Finding the thickness of a film with (10-10) faces that gives CdS (wurtzite) a chosen mean nearest-neighbour distance

At which thickness of a film with (10-10) faces does the mean nearest-neighbour distance of CdS (wurtzite) equal 2.524 Å, within 0.003 Å? Calculations with SevenNet-l3i5 in SevenNet settle it. Only 3.6, 7.2, 10.7 and 14.3 Å can be used. Other settings are not available for runs.

A first calculation at 3.6 Å gives 2.472 Å.
Run one sat at the edge of the available settings. It came out too low. The remaining candidates all lie on one side. Next is 7.2 Å. Its value is 2.485 Å.
The target is still ahead in the same direction. The next setting is 14.3 Å. It yields 2.525 Å.
This is within the tolerance. The search ends.